Goal: among 13 crystals of space group R3m, find one with a Sommerfeld coefficient of 6.84 mJ/(K²·mol of atoms) (tolerance 0.20 mJ/(K²·mol of atoms)). Each candidate is calculated separately in w2dynamics at the PBEsol+DMFT level. Geometries come from an earlier relaxation with r2SCAN. DMFT describes the paramagnet at 600 K.

Earlier calculations give the quasiparticle mass enhancement of each candidate:

| candidate | mass enhancement |
|---|---|
| NbSiC2 | 1.1 |
| TaMoCN | 1.1 |
| Ti2FeCoSb2 | 1.8 |
| BaNiIr2 | 1.2 |
| BaZn2Ni | 1.1 |
| ZrNbCN | 1.1 |
| Nb2GaC | 1.1 |
| TiVCN | 1.3 |
| GaMo2C | 1.1 |
| NiBiO3 | 2.7 |
| HfTiCN | 1.1 |
| VSiC2 | 1.2 |
| Co3Ni3Ru | 2.2 |

Earlier results for crystals of space group R3m show that those with a larger quasiparticle mass enhancement mostly have a larger Sommerfeld coefficient. This guides the choice. The first calculation, for HfTiCN, gives 0.79 mJ/(K²·mol of atoms). To bring the value up, Ti2FeCoSb2 is chosen (quasiparticle mass enhancement 1.8, larger). Result: 6.85 mJ/(K²·mol of atoms). Match found. The search ends with this crystal.